# Pressure required for a target minimum direct gap in AlGaIn2S6 (P-6m2)

The target is a minimum direct gap of 0.55 eV for AlGaIn2S6 (P-6m2), within 0.01 eV, and the setting to be found is the pressure. All runs use PBE in VASP. The crystal structures had been relaxed with PBEsol before these calculations were run. The available settings are limited to 0, 1, 2 and 3 GPa, and no runs are possible between or beyond them.

The first run, at 0 GPa, gives 0.42 eV. The starting setting sat at the edge of what is available, and the value it produced is too low. That leaves only settings on one side. Running 2 GPa next gives 0.55 eV. That is within the accepted range of the target, so the search finishes here.